The question is which strain along [0001] under uniaxial stress gives Th2Sn3Bi3 (R-3m) a density of 10.97 g/cm³, to within 0.01 g/cm³. I answered it with PBEsol calculations in the unnamed code. Runs are only available at -3, -1.5, 0, +1.5 and +3 %.

The first run, at −3 %, gives 11.03 g/cm³. The value is too high, and since stretching a crystal usually lowers its density, the next run uses 0 %. It gives 10.90 g/cm³. The last two runs, joined by a straight line, put the target near −1.6 %. The closest available, −1.5 %, gives 10.97 g/cm³. That is within the tolerance, so the search stops here.